**Searching among crystals that contain chlorine for a given Debye temperature**

Calculations with PBE in VASP are used to find which of 12 crystals that contain chlorine reaches a Debye temperature of 265.3 K, within 8.0 K. We go through the candidates one by one. The volume per atom of each candidate has been calculated before. These results are collected below.

| candidate | structure | volume per atom (Å³) |
|---|---|---|
| SrCl2 | fluorite | 29.18 |
| Ag2Cl | CdI2 type | 19.94 |
| Na4ClF3 | Pm-3m | 16.08 |
| CsHgCl3 | cubic perovskite | 31.53 |
| Tl3Br2Cl | P-6m2 | 37.27 |
| Na4Cl3F | Pm-3m | 21.03 |
| BaSr3Cl4F4 | I4mm | 21.38 |
| CsRbHfCl6 | F-43m | 32.88 |
| Na6CdCl8 | Fm-3m | 24.65 |
| LiAgCl2 | Pmn2_1 | 24.06 |
| Cd4P6ICl | C2 | 24.06 |
| RbCdCl3 | cubic perovskite | 29.48 |

For crystals that contain chlorine, earlier results suggest a pattern. Where the volume per atom is larger, the Debye temperature is mostly lower. We let this guide the search. We start the search with LiAgCl2 and obtain 157.2 K. That is too low, so next we pick a crystal with a smaller volume per atom: Na4ClF3, at 16.08 Å³. It gives 399.5 K. From the last two points, a straight line gives a volume per atom of about 20.50 Å³ for the target. We pick Na4Cl3F, whose volume per atom of 21.03 Å³ is nearest, and obtain 326.7 K. That is too high, so next we pick a crystal with a larger volume per atom: BaSr3Cl4F4, at 21.38 Å³. It gives 272.2 K. That is close enough to 265.3 K, and the search ends with this crystal.